Calculations with PET-OMAD-S, carried out in UPET, were used to determine the biaxial strain in the (0001) plane at which the density of Mg4As2O9 (P-3c1) equals 4.412 g/cm³ within 0.010 g/cm³. Calculations are available only at the following settings: -3.6, -2.4, -1.2 and 0 %.

Starting at 0 %, the value obtained is 4.337 g/cm³. As stretching a crystal usually lowers its density, and the value obtained so far was too low, the search continued with -1.2 %. The result was 4.414 g/cm³. The result is close enough to 4.412 g/cm³, so no further runs are needed. The search took two runs. By interpolation between runs, the setting for exactly 4.412 g/cm³ is about -1.17 %.